The mean nearest-neighbour distance of MgC2 (rutile) is to be brought to 1.530 Å, within 0.007 Å, by varying the share of Mg replaced by Be. Each run is an rVV10 calculation in VASP. Only the settings 0, 25, 50, 75 and 100 % are available for runs.

The search starts at 50 %, which gives 1.493 Å. The value is below the target, but one run cannot show the direction. At 75 % the result is 1.462 Å. The last two runs give a linear estimate of about 20 %. At 25 %, the nearest available setting, the result is 1.527 Å. This matches the target of 1.530 Å within the tolerance, so the search ends after three runs.